# Locating the share of Sn replaced by Ge at which SnF2 (P4_12_12) reached the desired mean nearest-neighbour distance

Calculations with PET-MAD-S 1.6 in UPET 0.3.1 were made to find at which share of Sn replaced by Ge the mean nearest-neighbour distance of SnF2 (P4_12_12) would come to 2.0605 Å, with a tolerance of 0.0100 Å. Calculations could be performed at 0, 25, 50, 75 and 100 %, and at these settings alone.

The value obtained in the first run, at 50 %, was 1.9770 Å. As the result lay below the target and the direction was not yet known, a second run was made at 100 %. This gave 1.8537 Å. A straight line through the two most recent runs met the target at roughly 16 %. Since 25 % was the nearest available setting, it was taken next. It gave 2.0328 Å. The value had moved the right way but not far enough. The next run was made further along, at 0 %, and gave 2.0922 Å. No setting met the tolerance. The target of 2.0605 Å fell between the results for the adjacent settings 0 % and 25 %, of which 25 % came closer with 2.0328 Å. Linear interpolation placed the target at about 13 %.

The entries in the table below follow the sequence in which the calculations were performed.

<table>
<tr><th>share replaced (%)</th><th>mean nearest-neighbour distance (Å)</th></tr>
<tr><td>50</td><td>1.9770</td></tr>
<tr><td>100</td><td>1.8537</td></tr>
<tr><td>25</td><td>2.0328</td></tr>
<tr><td>0</td><td>2.0922</td></tr>
</table>